**Matching a target work function among films with (0001) faces**

Calculations with LDA in SIESTA were made for one candidate after another, to find among 11 films with (0001) faces one with a work function of 5.433 eV within 0.050 eV. Values of the mean nearest-neighbour distance, taken from earlier calculations, were available for all candidates and are listed below.

```
candidate        crystal structure                     film  mean nearest-neighbour distance (Å)
In3Ag3Au2(0001)                  –  10 Å, In at the surface                                 2.88
Ni3S2(0001)                    R32                    7.0 Å                                 2.18
Tc(0001)                         –   9 Å, Tc at the surface                                 2.56
Ti3Sn(0001)                      –   7 Å, Sn at the surface                                 2.81
Co2Cu5(0001)                     –  14 Å, Co at the surface                                 2.46
RhRu2(0001)              CdI2 type                   13.2 Å                                 2.61
Ni3Sn(0001)               P6_3/mmc                    6.3 Å                                 2.50
Al2Tl3(0001)                     –  14 Å, Al at the surface                                 3.08
Cu3Ag3Au2(0001)                  –  10 Å, Cu at the surface                                 2.62
Rh(0001)                       hcp                   19.5 Å                                 2.64
Co3Ni2(0001)                     –  10 Å, Ni at the surface                                 2.38
```

Earlier results for films with (0001) faces had shown that those with a larger mean nearest-neighbour distance mostly had a smaller work function. This guided the choice of candidates.

The first candidate, Ni3Sn(0001), gave a work function of 4.818 eV. Since the value was below the target, the search moved to a smaller mean nearest-neighbour distance with Ni3S2(0001), at 2.18 Å, which gave 5.449 eV. This was the crystal that had been looked for, and the search ended.